Search for the pressure that yields a specified density in CaSO4 (F-43m)

The pressure at which the density of CaSO4 (F-43m) reaches 1.543 g/cm³, within 0.004 g/cm³, is determined from calculations with SCAN in VASP. The set of settings for which runs are possible is limited to 0, 1, 2 and 3 GPa.

The search is started at 0 GPa, which yields 1.488 g/cm³. Because pressure raises the density, and the current value is too low, the search was moved to 1 GPa. There, 1.518 g/cm³ was obtained. The straight line through the two latest values crosses the target at roughly 1.8 GPa. Accordingly, 2 GPa is chosen as the nearest available setting, and 1.545 g/cm³ is obtained. This is within the tolerance of the target, 1.543 g/cm³, and the search was ended after three runs.